Finding a match for a specified effective hole mass among crystals of space group I-42d

The goal was to identify which of 11 crystals of space group I-42d has an effective hole mass of 1.02 mₑ to within 0.01 mₑ. For this purpose, the effective hole mass was calculated with LDA in GPAW, one candidate after another.

The table below lists the minimum direct gap of each candidate, as known from earlier calculations.

| candidate | minimum direct gap (eV) |
|---|---|
| LiAlTe2 | 2.2 |
| SnS2 | 1.4 |
| AgGaS2 | 0.8 |
| GaCuS2 | 0.8 |
| YGaN2 | 2.6 |
| LiInTe2 | 1.5 |
| NaGaS2 | 2.5 |
| LiGaSe2 | 2.1 |
| LiGaTe2 | 1.8 |
| GaCuTe2 | 0.4 |
| CuBTe2 | 1.1 |

For crystals of space group I-42d, a larger minimum direct gap has mostly been found alongside a larger effective hole mass in earlier results, which informed the order in which candidates were examined. We began with GaCuS2, for which the calculation yields 0.32 mₑ. This is below the target, so we turned to a crystal with a larger minimum direct gap, namely YGaN2 (2.6 eV), which gives 1.01 mₑ. Its value matches the target of 1.02 mₑ within the tolerance, so this is the crystal that was sought.